# Which biaxial strain in the (100) plane gives Li4TaAlO6 (Amm2) the wanted mean nearest-neighbour distance

I search for the biaxial strain in the (100) plane at which the mean nearest-neighbour distance of Li4TaAlO6 (Amm2) comes to 1.8704 Å, accepting a deviation of 0.0020 Å. Each run is a PET-MAD-S 1.6 calculation in UPET 0.3.1. The settings available to me are -3, -1.5, 0, +1.5 and +3 %, and nothing in between.

At 0 % I obtain 1.8657 Å. +1.5 % is the next setting I try, because the value is too low and stretching a crystal usually moves its atoms apart. It yields 1.8735 Å. Between the neighbouring settings 0 % and +1.5 % the result passes the target of 1.8704 Å, but neither comes close enough. The nearest is +1.5 % at 1.8735 Å. Interpolating linearly, I estimate the target would be reached at about +0.9 %.